The task is to find which of 11 crystals that contain zinc has a maximum zone-centre phonon frequency without LO shift of 615.60 cm⁻¹, within 20.00 cm⁻¹. We calculate the maximum zone-centre phonon frequency without LO shift one candidate at a time with PBEsol in the unnamed plane-wave code.

Earlier calculations supply the mean nearest-neighbour distance for every candidate. The table collects these values.

<table>
<tr><th>candidate</th><th>structure</th><th>mean nearest-neighbour distance (Å)</th></tr>
<tr><td>Zn2NiPt</td><td>Pmmm</td><td>2.5503</td></tr>
<tr><td>Zn3Pt</td><td>P-6m2</td><td>2.6429</td></tr>
<tr><td>ZnCdTe2</td><td>P3m1</td><td>2.6963</td></tr>
<tr><td>ZnFeO2</td><td>P4/mmm</td><td>2.1093</td></tr>
<tr><td>Mg2ZnCdO4</td><td>P3m1</td><td>1.9919</td></tr>
<tr><td>ZnNiSn2</td><td>P-3m1</td><td>2.5532</td></tr>
<tr><td>Mg3Zn2Hg3Se8</td><td>Cmm2</td><td>2.5131</td></tr>
<tr><td>Zn6SeS5</td><td>P3m1</td><td>2.3291</td></tr>
<tr><td>HfZnCu2S4</td><td>I-42m</td><td>2.2996</td></tr>
<tr><td>ZnH4SeN2</td><td>P2_1</td><td>1.3391</td></tr>
<tr><td>ZnCuAgSnS4</td><td>I-4</td><td>2.3325</td></tr>
</table>

Among crystals that contain zinc, those with a larger mean nearest-neighbour distance mostly have a lower maximum zone-centre phonon frequency without LO shift, according to earlier results. We use this to choose the next candidate.

We start with ZnCuAgSnS4, which gives 329.38 cm⁻¹.

To raise the value, we pick a crystal with a smaller mean nearest-neighbour distance, HfZnCu2S4 at 2.2996 Å. It gives 367.94 cm⁻¹.

Too low. The next choice is ZnFeO2, with a smaller mean nearest-neighbour distance of 2.1093 Å, and it returns 369.05 cm⁻¹.

The value undershoots, so we select Mg2ZnCdO4, whose mean nearest-neighbour distance of 1.9919 Å is smaller. This gives 614.51 cm⁻¹.

This crystal meets the target of 615.60 cm⁻¹, so the search ends after four runs.